# Search over biaxial strain in the (001) plane for a target strain normal to the plane of AlGa6InN8 (P-42m)

This section records a search for the biaxial strain in the (001) plane at which the strain normal to the plane of AlGa6InN8 (P-42m) equals -1.076 % to within 0.100 %. All runs used PBEsol in VASP 6.6.1. Only the settings -1, -0.5, +0.5 and +1 % are open to calculation here.

A first calculation at -1 % gives 1.139 %.

So far the value is too high. Since a crystal that is stretched in a plane usually gets thinner across it, I moved to -0.5 %, which gives 0.567 %.

The linear estimate from the last two runs is about +0.94 %. I used +1 %, the nearest setting available, and it gives -1.141 %.

The result meets the target of -1.076 % within the tolerance, so the search ends after three runs.